# Target mean nearest-neighbour distance of AlRh (CsCl type) and the corresponding pressure

Calculations with r2SCAN in VASP were used to find the pressure at which AlRh (CsCl type) attains a mean nearest-neighbour distance of 2.573 Å, within 0.001 Å. Runs are restricted to the settings 0, 1.5, 3 and 6 GPa.

At 0 GPa, the first calculation yielded 2.579 Å. Because pressure usually brings the atoms closer together, a value that is too high indicates on which side the next setting should lie. Accordingly, 3 GPa was tried, with a result of 2.567 Å.

According to a straight line through the two latest results, the target lies at about 1.5 GPa. At 1.5 GPa, the nearest possible setting, 2.573 Å was obtained. This result is within the tolerance, so the search was concluded.